Matching a target bulk modulus among crystals that contain aluminium

Among 11 crystals that contain aluminium, we look for one with a bulk modulus of 110 GPa, within 6 GPa, calculating each candidate separately with PBEsol in VASP. The table lists the formation energy of each candidate, taken from earlier calculations.

```
candidate       structure  formation energy (eV/atom)
GaAlAs2                Cm                       -0.36
MgZn2Al3Sb3Te3         Cm                       -0.30
Al5Ru                Pmmm                       -0.24
HfAlC2              P-6m2                        0.00
Al3SbAsP             P3m1                       -0.32
Al3GaSb2As2          Amm2                       -0.22
AlCo            CsCl type                       -0.63
ScAlGa2O6              R3                       -2.64
Sc2AlGaN4             R3m                       -1.38
Al3Cu2Ir           P4/mmm                       -0.44
SrAl2C2             P-3m1                       -0.13
```

Among crystals that contain aluminium, a higher formation energy mostly goes with a lower bulk modulus, according to earlier results. The search uses this to choose the next candidate.

The search begins with GaAlAs2. Its bulk modulus is 71 GPa. Too low. A lower formation energy should help, so AlCo (-0.63 eV/atom) comes next and yields 194 GPa. Next comes Al3Cu2Ir, whose formation energy of -0.44 eV/atom is closest to the linear estimate of -0.45 eV/atom. Its result is 160 GPa. The search ends here without a match. From the results so far and the rule that guided the search, the wanted crystal should have a formation energy between -0.44 eV/atom and -0.36 eV/atom, but none of the untried candidates falls in that range. The closest result came from GaAlAs2, at 71 GPa.